Finding the pressure that gives RbBr (rock salt) a chosen lattice parameter a

Here the pressure serves as the setting to be tuned. The goal is a lattice parameter a of 6.666 Å for RbBr (rock salt), within 0.010 Å, as calculated with PET-MAD-S 1.6 in UPET. The search is restricted to 0, 0.5, 1 and 2 GPa, since runs are possible at these settings alone.

The first run, at 0 GPa, gives 6.938 Å. It is known that pressure usually shortens the lattice parameters. With the current value too high, this fixes the side on which the next setting lies. The run at 1 GPa gave 6.783 Å.

A linear estimate puts the target at roughly 1.75 GPa. The nearest setting, 2 GPa, gives 6.668 Å. The search is complete after three runs. At 2 GPa, the value is 6.668 Å.